The lattice parameter a of Cd3Se2S (R3) should reach 6.7982 Å, within 0.0300 Å. The share of Cd replaced by Zn needed for this is found by PBEsol calculations in VASP. The available settings are limited to 0, 16.7, 66.7, 83.3 and 100 %.

At 0 %, the first run yields 7.3549 Å. With the value of the first run too high at the extreme setting, the search can proceed in one direction only. It continues with 16.7 %, giving 7.2671 Å. The direction was right, the step too short. A run further on, at 66.7 %, gives 6.9627 Å. Fitting a straight line to the last two runs puts the target near 94 %. At 100 %, the nearest available setting, the result is 6.7785 Å. This is within tolerance of the target, 6.7982 Å, and the search ends after four runs.